## Volume per atom of SrNbO3 (cubic perovskite) as a function of biaxial strain in the (001) plane

The biaxial strain in the (001) plane at which the volume per atom of SrNbO3 (cubic perovskite) comes to 13.15 Å³, within 0.03 Å³, is sought. Calculations were performed with PBEsol in Quantum ESPRESSO. No settings other than -1, 0, +1 and +2 % were considered in the calculations.

A first run is made at 0 %. It gives 12.99 Å³.

The next run used +2 %, which gave 13.36 Å³. This setting was chosen on the side indicated by physics, since stretching a crystal usually gives it more volume and the preceding value was too low.

By a linear estimate from the last two runs, the target lies at about +0.9 %. The run is made at the nearest available setting, +1 %, and gives 13.17 Å³.

The deviation from the target is within the tolerance. The search was therefore closed.